To find a crystal among 12 crystals of four elements with a maximum zone-centre phonon frequency without LO shift of 337.9 cm⁻¹ (within 30.0 cm⁻¹), candidates were calculated one after another at the SevenNet-l3i5+D3(BJ) level using SevenNet 0.13.0.

For each candidate, the table below gives the volume per atom obtained in earlier calculations.

| candidate | structure | volume per atom (Å³) |
|---|---|---|
| BiSb5Te7Se2 | Cm | 30.7 |
| KNaI2O8 | R-3m | 16.9 |
| MgZn4CdO6 | Cm | 12.8 |
| Sc2AlGaSe6 | Cm | 22.7 |
| LuScAl2O6 | P-3m1 | 10.8 |
| In2SiGeO7 | Cm | 12.7 |
| Ga3In5Te3Se5 | Cm | 30.1 |
| NaSn2BiO6 | P4/mmm | 13.3 |
| ZrTiZn2O6 | R3 | 11.1 |
| ZnCdTeSe | Pmm2 | 28.3 |
| LaScAl2O6 | I-42m | 10.2 |
| LaTaPb2O6 | C2/m | 15.5 |

For crystals of four elements, earlier results indicate that the maximum zone-centre phonon frequency without LO shift is mostly lower where the volume per atom is larger. We use this to guide the choice.

The first candidate is NaSn2BiO6, with a calculated maximum zone-centre phonon frequency without LO shift of 765.2 cm⁻¹.

The value lies above the target, and the next candidate, Sc2AlGaSe6, has a larger volume per atom of 22.7 Å³. It yields 318.4 cm⁻¹.

With this result, the search has found the crystal it was looking for, after two runs.